### NbP (WC type): biaxial strain in the (0001) plane required for a target density of states near the Fermi level

The question is at which biaxial strain in the (0001) plane the density of states near the Fermi level of NbP (WC type) reaches 0.334 states/eV per atom, within 0.005 states/eV per atom. Calculations with PBE in CP2K answer it. Runs could be performed at -1.5, -0.75, 0, +0.75 and +1.5 % and at no other settings.

The first run, at 0 %, gives 0.300 states/eV per atom. This is too low, and a single run does not show which way to go, so a second run is made at -1.5 %. It gives 0.252 states/eV per atom.

By a linear estimate from the last two runs, the target lies at about +1.06 %. The nearest setting, +0.75 %, yields 0.321 states/eV per atom. Drawn through the last two runs, a straight line meets the target at about +1.17 %. The next run is at +1.5 %, the nearest setting, and gives 0.345 states/eV per atom. The search ends without a match. The settings +0.75 % and +1.5 % are neighbours whose results bracket the target of 0.334 states/eV per atom, though both miss the tolerance. The closest result is that of +1.5 %, at 0.345 states/eV per atom, and a linear estimate puts the target at about +1.16 %.